**Search among crystals that contain rhenium for a target formation energy**

This section records a search among 10 crystals that contain rhenium for one with a formation energy of -0.7441 eV/atom, within 0.0300 eV/atom. Each candidate was calculated in turn with PBE+D3(BJ) in GPAW. I already had the mean atomic mass for each candidate, as given below.

| candidate | mean atomic mass (u) |
|---|---|
| NbReMo2S8 (Pm) | 60.62 |
| ReMoP2Br2 (P-6m2) | 83.99 |
| ReTeS (P3m1) | 115.29 |
| ReMo3Te3S5 (Cm) | 84.76 |
| TiRe2WTe8 (Pm) | 135.41 |
| ReW2MoS8 (P3m1) | 75.53 |
| NbReW2S8 (P3m1) | 75.27 |
| VReS4 (P-3m1) | 60.90 |
| ReMo3Se4S4 (P-6m2) | 76.52 |
| TaReW2Se8 (P-6m2) | 113.88 |

I relied on a trend seen in earlier results for crystals that contain rhenium: where the mean atomic mass is higher, the formation energy is mostly higher as well.

My first calculation was for NbReW2S8. The result is -0.8774 eV/atom. The result lies below the target, so the next candidate was ReMo3Te3S5, with a higher mean atomic mass of 84.76 u. Its result is -0.5831 eV/atom. A straight line through the last two results puts the target at a mean atomic mass of about 79.57 u. Of the remaining candidates, ReMo3Se4S4 comes closest (76.52 u), and it gives -0.6872 eV/atom. The linear estimate from the last two results is a mean atomic mass of about 72.02 u. Among the remaining crystals, ReW2MoS8 with 75.53 u is nearest, and its result is -0.8330 eV/atom. I made four runs in total and did not find the crystal I was looking for. By the rule behind the search and the values obtained, its mean atomic mass should lie between 75.53 u and 76.52 u. None of the candidates left untried falls in that window. The nearest value came from ReMo3Se4S4, with -0.6872 eV/atom.